## Tuning the density of Mg5ZnO6 (C2/m) by biaxial strain in the (001) plane

Calculations with PET-MAD-S 1.6 in UPET 0.3.1 were used to locate the biaxial strain in the (001) plane at which the density of Mg5ZnO6 (C2/m) came to 4.255 g/cm³, within 0.009 g/cm³. Only the settings -1, 0, +1 and +2 % were available for the calculations.

At 0 %, the initial run resulted in 4.189 g/cm³. It is known that stretching a crystal usually lowers its density. As the current value was too low, -1 % was tried next and yielded 4.251 g/cm³. The target of 4.255 g/cm³ was thus met within the tolerance, and no further runs were made.